# On the dependence of the band gap of Zn3Cd3Te4Se2 (P3m1) on strain along [1-100] under uniaxial stress

Calculations with HSE06@PBE, run in GPAW 26.7.0, are used to locate the strain along [1-100] under uniaxial stress at which the band gap of Zn3Cd3Te4Se2 (P3m1) comes to 0.770 eV, with a tolerance of 0.004 eV. For the structures themselves, a prior relaxation with PBE was used. Calculations are available at 0, +1, +2 and +3 % and at no other settings.

We begin at 0 %, where the calculation yields 0.857 eV. Too high a value from the first run, made at the end of the available range, leaves only one direction open. The next run therefore uses +2 % and gives 0.798 eV. According to a straight line through the two most recent results, the target lies at about +2.9 %. Since the nearest setting available is +3 %, the next run is made there and gives 0.770 eV. Since this falls within the tolerance, the search is complete.

The complete sequence of runs, as carried out, is summarised in the following table.

```json
[
  {"strain (%)": 0, "band gap (eV)": 0.857},
  {"strain (%)": 2, "band gap (eV)": 0.798},
  {"strain (%)": 3, "band gap (eV)": 0.770}
]
```